# Finding the biaxial strain in the (100) plane at which SrSnO3 (Imma) reaches the wanted minimum direct gap

For SrSnO3 (Imma), the aim is to find the biaxial strain in the (100) plane at which the minimum direct gap becomes 3.21 eV, within 0.04 eV. This was done with HSE06, using VASP 6.6.1. I should say that runs are possible at -2, -1, 0, +1 and +2 % and at nothing in between.

The first run, at +1 %, gave 3.33 eV. This is above the target, but a single run doesn't show which way to move. A second run at -1 % gave 3.76 eV. Drawing a straight line through the last two results puts the target at roughly +1.6 %. The closest setting I could use was +2 %, and it gave 3.11 eV. The closest result comes from +2 %, at 3.11 eV, and it still lies outside the tolerance. The target of 3.21 eV sits between the results for +1 % and +2 %, two neighbouring settings, and a straight line between those results would reach it at about +1.5 %.